Finding a crystal with the required Young's modulus among crystals that contain aluminium

The Young's modulus is to be 77 GPa, within 6 GPa, for one of 11 crystals that contain aluminium. Candidates are calculated singly with PET-OMAD-S, using UPET. From earlier calculations, the volumes per atom of the candidates are as follows.

```
candidate           volume per atom (Å³)
AlGa2In3AsP5 (P1)                   23.1
Al2GaIn2Sb4As (C2)                  29.7
AlB3As4 (P-43m)                     15.9
Al2CdTe2Se2 (P1)                    28.3
Al2GaInSe6 (R3)                     21.8
AlGa2In3As6 (P31m)                  25.5
Sc5AlN6 (R32)                       12.6
AlIn4SbAs4 (I-4)                    28.1
AlInBiAs (Pmm2)                     29.8
InAlN2 (Pmn2_1)                     12.7
SrAl4 (I4/mmm)                      21.7
```

Earlier results for crystals that contain aluminium show that those with a larger volume per atom mostly have a lower Young's modulus. This guides the choice.

The calculation for AlGa2In3AsP5, taken first, gives 87 GPa. Above target, so the next candidate has a larger volume per atom. This is AlGa2In3As6, at 25.5 Å³, giving 76 GPa. That is close enough to the target, so this crystal is the answer.